Which of 12 crystals of space group F-43m that contain oxygen has a maximum zone-centre phonon frequency without LO shift of 741.24 cm⁻¹, to within 10.00 cm⁻¹? Candidates are calculated one after another with PBE in the unnamed code. The following table lists the mean nearest-neighbour distance of the candidates, taken from previous calculations.

| candidate | mean nearest-neighbour distance (Å) |
|---|---|
| BaNaLaTeO6 | 2.1582 |
| KSrLaTeO6 | 2.1831 |
| BaSrHfTiO6 | 2.1757 |
| CaSO4 | 1.6076 |
| TiSiO4 | 1.6616 |
| ZrSiO4 | 1.6882 |
| NaSrLaTeO6 | 2.1399 |
| CsLiCrO4 | 1.9439 |
| BaLaAgTeO6 | 2.1875 |
| HgSO4 | 1.6037 |
| BaHfTiSnO6 | 2.1754 |
| BaSrHfPbO6 | 2.2673 |

In earlier results for crystals of space group F-43m that contain oxygen, those with a larger mean nearest-neighbour distance have, for the most part, a lower maximum zone-centre phonon frequency without LO shift. The selection of candidates takes this into account.

The search begins with TiSiO4, for which the calculated maximum zone-centre phonon frequency without LO shift is 1051.56 cm⁻¹. That is too high, so the next candidate has a larger mean nearest-neighbour distance: BaSrHfTiO6, at 2.1757 Å. It gives 786.56 cm⁻¹. From the last two results, a linear estimate suggests a mean nearest-neighbour distance of about 2.2636 Å. The nearest candidate still available is BaSrHfPbO6, with a mean nearest-neighbour distance of 2.2673 Å. It returns 745.34 cm⁻¹. This lies within the tolerance around the target of 741.24 cm⁻¹, so this crystal is the one sought. The search required three runs.